The search ran over 11 crystals that contain cadmium, looking for a band gap of 3.6 eV within 0.1 eV. Candidates were calculated one after another with LDA in FLEUR. The structures we used had already been relaxed with PBEsol, a different method from the one used here. This was the mean atomic mass we already knew for each candidate:

| candidate | mean atomic mass (u) |
|---|---|
| MgCd2S3 (P3m1) | 57.6 |
| Zn4CdSe5 (R3m) | 76.9 |
| Cd2HgTeS2 (P3m1) | 102.9 |
| HfTiCd2O6 (R3) | 54.7 |
| Ba3CdSiGe4 (Cm) | 93.7 |
| Na4MgCdCl8 (P2/m) | 36.6 |
| Cs2CdHgBr6 (P-3m1) | 105.8 |
| Cd3TeSeS (Imm2) | 96.0 |
| Cd2AgAu (Pmm2) | 132.4 |
| ZnCdSiGeO6 (R3) | 37.4 |
| Cd3SeS2 (I-4m2) | 80.1 |

Earlier work on crystals that contain cadmium had shown that a higher mean atomic mass mostly meant a smaller band gap, so we chose accordingly.

The search began with Cs2CdHgBr6, at 1.7 eV.

With the result below the target, we chose HfTiCd2O6, which had a lower mean atomic mass at 54.7 u, and got 2.4 eV.

To bring the value up, the next pick had a lower mean atomic mass. It was Na4MgCdCl8, whose mean atomic mass was 36.6 u, and the result was 3.8 eV.

A straight line through the last two results put the target at a mean atomic mass of about 39.2 u. Of the crystals left, ZnCdSiGeO6 came nearest, with 37.4 u, and it gave 2.4 eV.

The search came up empty. What we had computed, together with the rule behind the search, put the wanted mean atomic mass between 36.6 u and 37.4 u. When we went through the candidates not yet tried, none of them had a mean atomic mass in that interval. Our closest result was 3.8 eV, for Na4MgCdCl8.